The strain along [111] under uniaxial stress at which the band gap of LiZnP (half-Heusler) reaches 1.755 eV, within 0.006 eV, is sought. It is determined by calculations with G0W0@PBE in VASP. The geometries used here had been relaxed with PBEsol. Runs are limited to the following settings: -2.25, -1.5, -0.75 and 0 %.

The first run, at 0 %, gives 1.793 eV.

At the outermost setting used in the first run, the value came out too high, which leaves only the settings on one side. Of these, -0.75 % is taken next and gives 1.758 eV. The target of 1.755 eV is thus reached within the tolerance, and the search ends here.